Finding a crystal with the right formation energy among crystals that contain nitrogen

Among 9 crystals that contain nitrogen, which one has a formation energy of -0.2643 eV/atom, within 0.0600 eV/atom? We calculate the formation energy one candidate at a time with vdW-DF-cx in SIESTA. To start with, this is the volume per atom of each candidate from earlier calculations:

```
candidate         volume per atom (Å³)
RbVCuN2 (P-4m2)                  15.91
Zr2Hf2TiWN6 (C2)                 11.11
AlInSbN (Cm)                     20.08
BaHfN2 (P4/nmm)                  17.73
Si3N4 (I-43d)                     9.76
Sc5In2N7 (C2/m)                  11.75
Zr2NbN3 (Immm)                   11.49
Al3PN2 (P3m1)                    13.47
Zr2Hf2CN3 (C2/m)                 11.99
```

Among earlier results for crystals that contain nitrogen, those with a larger volume per atom mostly have a higher formation energy, so that is what guides the choice here. The first candidate is RbVCuN2, with a formation energy of -0.5292 eV/atom. The value is too low. The next choice is therefore BaHfN2, which has a larger volume per atom of 17.73 Å³, and its result is -1.8114 eV/atom. That went the wrong way: BaHfN2 takes us further from the target, which shows the volume per atom alone doesn't decide it. We keep going. We're below the target, so we pick AlInSbN, whose volume per atom of 20.08 Å³ is larger. That gives -0.2839 eV/atom. So this is the crystal we were looking for.